The task is to find a formation energy of −1.14 eV/atom, within 0.10 eV/atom, among 16 crystals that contain niobium. Candidates are calculated one at a time using LDA in SIESTA 5.4.2.

The table lists the mean nearest-neighbour distance for each candidate, taken from earlier calculations.

\begin{tabular}{lrr}
\hline
candidate & structure & mean nearest-neighbour distance (Å) \\
\hline
Nb3WTe8 & Imm2 & 2.76 \\
Nb2Si3GeC4 & R3m & 1.97 \\
Li8NbO6 & R-3 & 1.90 \\
TiNb2Se6 & R-3 & 2.56 \\
Nb3CN2 & P-6m2 & 2.21 \\
NbNO & C2/m & 1.93 \\
TaNbO4 & Cmmm & 2.00 \\
AgNbO3 & P4/mbm & 2.07 \\
Sc2ZrNbAg4 & Pmm2 & 2.85 \\
NbPt2Te2Se4 & C2/m & 2.59 \\
NbVSn2O8 & Immm & 1.98 \\
Cs3TaNb2O9 & P4mm & 2.09 \\
TiNbSi4 & F222 & 2.52 \\
Nb2O5 & I4/mmm & 1.90 \\
NbGe2Sb & P3m1 & 2.66 \\
Nb2C & CdI2 type & 2.17 \\
\hline
\end{tabular}

The choice is guided by earlier results for crystals that contain niobium: where the mean nearest-neighbour distance is larger, the formation energy is mostly higher as well.

The calculation for Nb3WTe8, the first candidate, yields a formation energy of −0.31 eV/atom. Since the value is above the target, we turn to TiNbSi4, with a smaller mean nearest-neighbour distance of 2.52 Å. It returns −0.68 eV/atom. Linear estimate from the last two results: a mean nearest-neighbour distance of about 2.22 Å. The nearest remaining candidate, Nb3CN2 at 2.21 Å, gives −1.31 eV/atom. The search ends without a match. From the results so far and the rule that guided the search, the wanted crystal should have a mean nearest-neighbour distance between 2.21 Å and 2.52 Å, but none of the untried candidates lies in that range. The closest result was that of Nb3CN2, at −1.31 eV/atom.